I want to find, among 12 crystals of space group P3m1 that contain phosphorus, one with a maximum zone-centre phonon frequency without LO shift of 353.10 cm⁻¹ within 20.00 cm⁻¹. Each candidate is calculated separately with r2SCAN in VASP. I use the known mean atomic mass of the candidates, given in the following table.

| candidate | mean atomic mass (u) |
|---|---|
| Al2GaInP4 | 45.30 |
| Al4Sb2AsP | 57.17 |
| AlGaInP3 | 50.74 |
| MgSiP2 | 28.58 |
| In4SbAs2P | 95.23 |
| In4Sb2AsP | 101.09 |
| AlBSbP | 47.63 |
| GaBPN | 31.38 |
| B4Sb2AsP | 49.08 |
| In3SbAsP | 95.35 |
| GaBP2 | 35.62 |
| Ga4Sb2AsP | 78.54 |

In earlier results for crystals of space group P3m1 that contain phosphorus, the maximum zone-centre phonon frequency without LO shift is mostly lower when the mean atomic mass is higher. This tells me which candidate to try.

My first choice is In3SbAsP, which gives 304.25 cm⁻¹. Too low. I move to a lower mean atomic mass and choose Ga4Sb2AsP (78.54 u), which gives 349.82 cm⁻¹. The result is within the tolerance, so this is the crystal I wanted.